The search is for a crystal among 10 crystals that contain oxygen whose transverse speed of sound is 2.7 km/s within 0.1 km/s. Calculations with PET-OMAD-S in UPET are done for one candidate at a time. Values of volume per atom known from earlier calculations are listed below for each candidate:

```
candidate,structure,volume per atom (Å³)
MgSnO3,R-3,11.3
NbGeO4,I-4m2,12.2
Rb3TaO8,I-42m,16.5
Ca2CuO3,Immm,12.2
SrAgO2,P4/mmm,14.5
AlGa3O6,R3,9.4
ScTaO4,P2/c,11.5
LuBO3,R-3c,11.6
MgZnO2,Cm,11.9
InHO2,Pmn2_1,9.9
```

The choice was guided by a trend seen in earlier results for crystals that contain oxygen: a larger volume per atom mostly comes with a lower transverse speed of sound. A first calculation for MgZnO2 yields 3.1 km/s. As the result is above the target, NbGeO4 was chosen next for its larger volume per atom (12.2 Å³). This gives 3.1 km/s. This is too high, so a crystal with a larger volume per atom is taken next: SrAgO2, with a volume per atom of 14.5 Å³. It gives 2.7 km/s. This crystal meets the tolerance and is the one that was looked for.